Matching a required band gap within a set of crystals of three elements

Aim: among 12 crystals of three elements, find one with a band gap of 7.6 eV (tolerance 0.2 eV). Each candidate is calculated in turn with LMBJ, using VASP 6.6.1. Structures were relaxed beforehand with r2SCAN. Before starting, the mean atomic mass of each crystal is available, as follows.

```
candidate,structure,mean atomic mass (u)
AlGaSe2,I4/mcm,63.66
MgAl2O4,spinel,20.32
Mg6Te5Se,C2/m,71.90
AlIn2Sb3,P3m1,103.65
GaAlP2,Pmn2_1,39.66
CaWS4,I4_1/a,58.69
SrTiO3,cubic perovskite,36.70
MgZn3O4,P-4m2,35.56
SrCa2O3,Immm,35.96
NbRhGe,half-Heusler,89.48
NbRhSi,half-Heusler,74.63
LiZnP,half-Heusler,34.43
```

Guide for the search: among crystals of three elements, the mean atomic mass and the band gap have mostly moved in opposite directions in earlier results, a higher mean atomic mass going with a smaller band gap. For NbRhSi, taken first, the calculated band gap is 0.5 eV. Too low, so next a crystal with a lower mean atomic mass: LiZnP (mean atomic mass 34.43 u), which gives 2.0 eV. Going to a lower mean atomic mass because the value is too low: MgAl2O4, mean atomic mass 20.32 u, result 7.7 eV. This crystal meets the target of 7.6 eV. Search ended after three runs.